## Setting the share of Nb replaced by W to get the target density for NbVC (P3m1)

To see where the density of NbVC (P3m1) comes to 8.4 g/cm³ within 0.2 g/cm³, I varied the share of Nb replaced by W and calculated each case with r2SCAN in VASP. Any run I do has to be at one of 0, 33.3, 66.7 and 100 %, as no other settings are possible.

I began with 0 %, which gave 6.9 g/cm³. The value from my first run was too low, and that run had used the last setting available in that direction. That left one side only, so I tried 33.3 % and got 8.5 g/cm³. That falls within the tolerance, so I did not need further runs. It took two runs in all.